Goal: find the strain along [010] under uniaxial stress at which the mean nearest-neighbour distance of TiPtGe2 (Pmc2_1) equals 2.5474 Å to within 0.0002 Å. Method: PBEsol calculations in GPAW 26.7.0. Runs can be done at -3, -1.5, 0, +1.5 and +3 %, and at no other setting.

At 0 %, the first run gives 2.5478 Å.

At this point the result is too high. It is known that stretching a crystal usually moves its atoms apart. Applying this, the next setting is -1.5 %, and the run gives 2.5469 Å. The search ends without a match. The target of 2.5474 Å lies between the results for the neighbouring settings -1.5 % and 0 %, but neither result is within the tolerance. The closer of the two is 0 %, with 2.5478 Å. A straight line between the two results reaches the target at about -0.7 %.